Using optB88-vdW in SIESTA 5.4.2, we calculate the band gap of 10 crystals of space group R-3 one at a time until we find one that reaches 2.763 eV within 0.200 eV. The crystal structures used here had been relaxed beforehand with PBEsol.

For each candidate the mean atomic mass is already known, as the following table shows.

```
candidate  mean atomic mass (u)
TaV6N7                     41.8
TaW6N7                     98.7
LiNbO3                     29.6
AlGaO3                     28.9
TaRu6N7                    63.2
TaNb6N7                    59.7
MgSiO3                     20.1
MgSnO3                     38.2
Li2TaNbO6                  38.4
MgTiO3                     24.0
```

For crystals of space group R-3, earlier results suggest that the mean atomic mass and the band gap tend to move in opposite directions: a higher mean atomic mass mostly comes with a smaller band gap. This helps us choose among the candidates.

For the first candidate, TaNb6N7, the band gap comes to 0.000 eV.

Since the value is too low, the search turns to a lower mean atomic mass, choosing LiNbO3 (29.6 u). It gives 3.910 eV.

The straight line through the two most recent results reaches the target at a mean atomic mass of about 38.4 u. Choosing the nearest remaining crystal, Li2TaNbO6 with 38.4 u, we find 2.802 eV.

Since this is within the tolerance of the target, this crystal is the one we were looking for.